We searched for the strain along [001] under uniaxial stress that brings the volume per atom of WO3 (Cmcm) to 14.112 Å³ within 0.010 Å³, using r2SCAN in VASP. No setting other than 0, +1.2, +2.4 and +3.6 % can be run.

First result: 14.192 Å³, at +2.4 %.

With the value too high and given that stretching a crystal usually gives it more volume, the search continues at +1.2 %: 14.114 Å³.

That is within tolerance, so no further run is needed. The search took two runs.